### Finding the share of I replaced by F that gives KI (rock salt) a chosen lattice parameter a

This section looks for the share of I replaced by F that gives KI (rock salt) a lattice parameter a of 6.9792 Å, allowing a tolerance of 0.0800 Å. The calculations were carried out with PBEsol in Quantum ESPRESSO. Only a fixed set of settings was available for the calculations, namely 0, 25, 50, 75 and 100 %, so the answer has to be one of these.

Starting at 100 % gives a value of 5.2929 Å. The first run used the setting at one end of the available range, and the value it gave was too low. This meant that only the settings on one side of it were left to try, so the next run used 75 %, which gave 6.0615 Å. The last two runs, joined by a straight line, point to about 45 %. At 50 %, the closest setting to that, the value is 6.4899 Å. A straight line through the last two runs reaches the target at about 21 %. The nearest available setting is 25 %, which gives 6.7754 Å. A linear estimate based on the last two runs gives about 7 %. The nearest available setting is 0 %, and there the result is 6.9835 Å. Since this is within the tolerance, the search stopped at this point, having taken five runs.